We are looking for a crystal with a longitudinal speed of sound of 6.238 km/s, give or take 0.100 km/s, among 11 crystals of space group Pm. Each candidate is calculated in turn with r2SCAN, using VASP 6.6.1. The mean atomic mass is available for all the candidates, as follows.

```
candidate   mean atomic mass (u)
Y3AlN4                        44
Si7Sn                         39
Cd4Te2SeS                    102
AlGa2BP2N2                    33
In4AsP3                       78
Cd4TeSeS2                     90
AlGaSbAs                      73
GaIn3P4                       67
Al3GaSbAs3                    62
GaAl3As4                      56
Al3GaSb4                      80
```

Previous results suggest that, for crystals of space group Pm, the longitudinal speed of sound is mostly lower where the mean atomic mass is higher. Candidates are picked with this in mind.

Starting with Cd4Te2SeS: 3.485 km/s. Below target, hence a candidate with a lower mean atomic mass: Al3GaSbAs3, with 62 u, giving 5.388 km/s. The last two results, joined by a straight line, point to a mean atomic mass of about 44 u. Running Y3AlN4 (44 u), the nearest remaining, gives 6.339 km/s. Above target, hence a candidate with a higher mean atomic mass: GaAl3As4, with 56 u, giving 5.744 km/s. Search closed without a match. On the results so far and the rule guiding the search, the crystal sought should have a mean atomic mass between 44 u and 56 u, but none of the untried candidates falls in that range. The nearest result was that of Y3AlN4, at 6.339 km/s.